Which of 11 films with (110) faces has an electron affinity of 3.325 eV, within 0.100 eV? To find out, I calculated the electron affinity with MS2 in GPAW 26.7.0 for one candidate after another. I took the crystal structures as relaxed with PBE and did not relax them again. From earlier calculations I already have the band gap of every candidate. They are listed here:

| candidate | crystal structure | film | band gap (eV) |
|---|---|---|---|
| ZrSnSe4(110) | Imma | 8.2 Å | 0.591 |
| KCl(110) | CsCl type | 16.3 Å | 4.827 |
| AlAs(110) | zinc blende | 18.2 Å | 1.284 |
| LiZnN(110) | half-Heusler | 10.4 Å | 0.525 |
| GaAs(110) | zinc blende | 22.4 Å | 0.896 |
| GaP(110) | zinc blende | 11.7 Å | 1.412 |
| AlP(110) | zinc blende | 5.8 Å | 0.663 |
| LiGaS2(110) | I-42d | 10.0 Å | 3.168 |
| Cs2GeF6(110) | Fm-3m | 9.7 Å | 6.355 |
| Ga2SbP(110) | Pmn2_1 | 10.7 Å | 1.075 |
| ZnS(110) | zinc blende | 9.6 Å | 2.670 |

For films with (110) faces, the earlier data suggest a pattern: the band gap and the electron affinity mostly move in opposite directions. So when I needed a smaller electron affinity, I looked at candidates with a larger band gap. I calculated ZrSnSe4(110) first. The result was 5.485 eV. To bring the value down, I turned to a crystal with a larger band gap. That was KCl(110), at 4.827 eV, which gave 0.947 eV. A straight line through the last two results puts the target at a band gap of about 2.607 eV. Of the candidates left, ZnS(110) comes nearest with 2.670 eV, and it gave 3.587 eV. The last two results place the target at a band gap of about 2.884 eV on a straight line. Nearest among the remaining crystals is LiGaS2(110) (3.168 eV), which gave 3.389 eV. Since this result is within the tolerance, I stopped here. This is the crystal the search was for.